Calculations in SIESTA with vdW-DF-C09 give the Fermi velocity of one candidate at a time. The search covers 13 crystals that contain copper. The target is 8.425 ×10⁵ m/s, within 0.300 ×10⁵ m/s. Earlier calculations give the mean nearest-neighbour distance of each candidate. The table lists them.

| candidate | structure | mean nearest-neighbour distance (Å) |
|---|---|---|
| Cu2Ir | CdI2 type | 2.54 |
| InCuAg2 | P4/mmm | 2.82 |
| CoCuSnBi | P3m1 | 2.56 |
| CuIr | Cmmm | 2.57 |
| LaCu | CsCl type | 3.08 |
| InCuAu2 | P4/mmm | 2.85 |
| CuRu | Cmmm | 2.56 |
| NiCu | Cmmm | 2.42 |
| Al2CuAg | P-6m2 | 2.63 |
| CoCuAuSn | P3m1 | 2.49 |
| MnAlCu2 | Heusler | 2.53 |
| Al2Cu | P4/mmm | 2.51 |
| InCu | Imma | 2.61 |

For crystals that contain copper, earlier results help. When the mean nearest-neighbour distance is larger, the Fermi velocity is mostly higher as well. The choice follows this trend.

The search begins with CoCuAuSn. It gives 3.355 ×10⁵ m/s. The value is below the target. Next is InCuAg2, with a larger mean nearest-neighbour distance of 2.82 Å. It gives 11.632 ×10⁵ m/s. By a straight line through the last two points, the target needs a mean nearest-neighbour distance near 2.69 Å. Al2CuAg is closest, at 2.63 Å, and gives 8.590 ×10⁵ m/s. It meets the tolerance. This crystal is the answer, found after three runs.